Problem: which of 12 crystals of space group P-62m has a shear modulus of 32.76 GPa, within 6.00 GPa? We calculate the shear modulus one candidate at a time, with PET-OMat-S in UPET.

We already know the mean nearest-neighbour distance for every candidate from earlier calculations. They are collected in the following table.

```
candidate,mean nearest-neighbour distance (Å)
LiLaNi,2.79
Zr6GeBi2,2.88
TiCrSb,2.68
NbMnB,2.29
Ta4Nb2C3N3,2.25
Lu3Sc5Se,3.04
Zr12MnNiTe4,2.82
CuPdP,2.40
TiCrB,2.29
LiMgP,2.56
Mg10InPb,3.19
MgCuP,2.50
```

Among crystals of space group P-62m, a larger mean nearest-neighbour distance mostly goes with a lower shear modulus. This is known from earlier results. It helps us choose the next candidate.

The first candidate is NbMnB. Its shear modulus comes out as 173.10 GPa.

Too high. Next comes Lu3Sc5Se, with a larger mean nearest-neighbour distance of 3.04 Å. It yields 29.72 GPa.

The value matches the target within the tolerance. This crystal is the one sought, found after two runs.